Target: a density of 5.64 g/cm³ for AlGa3O6 (R3), within 0.01 g/cm³, reached by adjusting the biaxial strain in the (0001) plane. Method: r2SCAN, in VASP 6.6.1. We can perform runs at 0, +1, +2 and +3 %, but at no other settings.

At 0 %, the starting point, the calculation gives 5.87 g/cm³. Because stretching a crystal usually lowers its density, a result that is too high tells us which side to search next. The protocol takes +1 % and obtains 5.79 g/cm³. From the last two results a linear estimate of +2.9 % follows. The nearest available setting to this is +3 %, which gives 5.64 g/cm³. The deviation from the target is now within the tolerance. The search therefore ends after three runs.